# Search of crystals of space group R-3m that contain copper for a given degree of spin polarisation near the Fermi level

This search looks for a crystal among 11 crystals of space group R-3m that contain copper whose degree of spin polarisation near the Fermi level comes to 48 %, to within 2 %. Each is calculated in turn with PBE in FLEUR MaX-R8.1.

Known mean atomic mass for each candidate:

```
candidate  mean atomic mass (u)
Ni2Cu3Rh3                 77.09
Co3Ni3Cu2                 60.00
Mn3Cu2O5                  37.19
CoCu3                     62.39
NiCu                      61.12
CoCu                      61.24
Al2Co3Cu3                 52.68
Ni2Cu5                    62.16
Ni3Cu                     59.91
Al2Cu3Ru3                 68.48
Co2Cu3                    61.70
```

Earlier results on crystals of space group R-3m that contain copper show a trend: where mean atomic mass is higher, degree of spin polarisation near the Fermi level is mostly lower. Candidates are chosen with this in mind.

Run 1, Ni2Cu3Rh3: 25 %. The result is below target, so Al2Cu3Ru3, with a lower mean atomic mass of 68.48 u, is next. It gives 9 %. Al2Cu3Ru3 breaks the rule of thumb. Other factors besides mean atomic mass matter here. Result too low. Next candidate Ni3Cu, mean atomic mass 59.91 u, lower than before. Result 72 %. Straight-line estimate for mean atomic mass: 63.17 u. Of the remaining crystals, CoCu3 (62.39 u) comes closest. Result 49 %. Target met. This crystal ends the search after four runs.